### Adjusting the mean nearest-neighbour distance of Zn2Cd3HgTe6 (P3m1) by pressure

The question addressed here is which pressure gives Zn2Cd3HgTe6 (P3m1) a mean nearest-neighbour distance of 2.6692 Å, with a tolerance of 0.0050 Å. The answer is obtained from PBE calculations in VASP 6.6.1. Runs can be carried out at 0, 1.5, 3, 4.5 and 6 GPa only.

An initial calculation at 0 GPa yields 2.7755 Å. With the value too high, the relation that pressure usually brings the atoms closer together determines the side on which to continue. The run at 3 GPa returns 2.7154 Å.

A straight line through the last two runs reaches the target at about 5.3 GPa. The nearest available setting is 6 GPa, which gives 2.6690 Å. As this lies within the tolerance, the search terminates here.

For reference, all runs described above are summarised below in chronological order.

| pressure (GPa) | mean nearest-neighbour distance (Å) |
|---|---|
| 0 | 2.7755 |
| 3 | 2.7154 |
| 6 | 2.6690 |